From a set of 12 crystals that contain cobalt, a crystal with a mean nearest-neighbour distance of 1.91 Å, allowing a deviation of 0.01 Å, is to be found. Each candidate is calculated individually in VASP 6.6.1 at the r2SCAN level.

Before the search, the mean atomic mass of each candidate is already available, as shown in the following table.

```json
[
  {"candidate": "CoNiPtSi6 (Imm2)", "mean atomic mass (u)": 53.47},
  {"candidate": "CaCo2As2 (I4/mmm)", "mean atomic mass (u)": 61.56},
  {"candidate": "TaCo (WC type)", "mean atomic mass (u)": 119.94},
  {"candidate": "Co2NiRuSi8 (R3m)", "mean atomic mass (u)": 41.86},
  {"candidate": "CoNi4PdSi12 (Cmmm)", "mean atomic mass (u)": 40.95},
  {"candidate": "Al6CoPtIr4 (P4/mmm)", "mean atomic mass (u)": 98.73},
  {"candidate": "ZnCo6P4 (P-6m2)", "mean atomic mass (u)": 49.35},
  {"candidate": "LiCoAs (P4/nmm)", "mean atomic mass (u)": 46.93},
  {"candidate": "CoF3 (R-3c)", "mean atomic mass (u)": 28.98},
  {"candidate": "Fe3Co4Ni2Si3 (P-3m1)", "mean atomic mass (u)": 50.41},
  {"candidate": "ZrCo2 (cubic Laves)", "mean atomic mass (u)": 69.70},
  {"candidate": "AlGa2Co3 (P4/mmm)", "mean atomic mass (u)": 57.20}
]
```

Earlier results for crystals that contain cobalt show that those with a higher mean atomic mass mostly have a larger mean nearest-neighbour distance. This is used to guide the choice of candidates. The calculation of Co2NiRuSi8 is carried out first and gives 2.29 Å. A lower mean atomic mass is sought in the next candidate because the last result lies above the target. This leads to CoF3, with 28.98 u, which gives 1.91 Å. The target is thereby met within the tolerance, and this crystal is taken as the one looked for.